At which biaxial strain in the (100) plane does the maximum zone-centre phonon frequency without LO shift of TiPd (Pmma) reach 256.92 cm⁻¹, within 0.40 cm⁻¹? Calculations with LDA in the unnamed code answer this. Runs are possible only at -1.2, 0, +1.2 and +2.4 %.

At +1.2 %, the first run yields 251.66 cm⁻¹. The value is below the target. The direction is not yet known, so a second run follows at +2.4 %. It gives 248.49 cm⁻¹. Drawing a straight line through the last two results gives about −0.8 %. The nearest setting we can use is −1.2 %. There the value is 256.80 cm⁻¹. The tolerance is met, so the search ends. It took three runs in total.

The table below lists all runs in the order they were made.

```
strain (%)  max. phonon at Γ, no LO shift (cm⁻¹)
1.2                                       251.66
2.4                                       248.49
−1.2                                      256.80
```